The aim is to find, among 11 indium-doped crystals, one with a substitution energy of 0.65 eV, within 0.08 eV. Candidates are calculated one after the other with PET-OMat-S in UPET. Each candidate has a change in volume per atom from earlier calculations. These are listed below.

| candidate | crystal structure | defect | change in volume (%) |
|---|---|---|---|
| AlMoSi | P3_212 | In-doped, cell of 27 atoms | 2.0 |
| Si5GeN8 | Pm | In-doped, cell of 42 atoms | 3.3 |
| Co4Si3Ge | R3 | In-doped, cell of 32 atoms | 2.0 |
| AlGa5As6 | P3m1 | In-doped, cell of 48 atoms | 1.0 |
| NaSnN | P6_3mc | In-doped, cell of 24 atoms | 0.1 |
| Ge2SiN4 | Cc | In-doped, cell of 28 atoms | 3.5 |
| Si6GeC5 | Pmm2 | In-doped, cell of 48 atoms | 2.1 |
| HfNiSn | half-Heusler | In-doped, cell of 24 atoms | 0.2 |
| ScAuSi | P-6m2 | In-doped, cell of 24 atoms | 2.2 |
| TiSnPb2O6 | P4mm | In-doped, cell of 40 atoms | 1.6 |
| RbCdF3 | cubic perovskite | In-doped, cell of 35 atoms | 0.0 |

Previous results on indium-doped crystals indicate that the substitution energy is mostly higher when the change in volume per atom is larger. This trend directs the search. For In-doped Ge2SiN4, the first candidate, the substitution energy is 2.15 eV. The result exceeds the target. Next comes In-doped ScAuSi, whose change in volume per atom is smaller at 2.2 %. Result: 1.78 eV. The value is too high. The candidate In-doped AlGa5As6 has a smaller change in volume per atom, 1.0 %, and its result is 0.38 eV. A straight line through the two latest results gives a change in volume per atom of about 1.2 %. In-doped TiSnPb2O6 comes nearest with 1.6 %, and its result is 0.66 eV. The crystal meets the criterion, so no further candidate is needed. Total: four runs.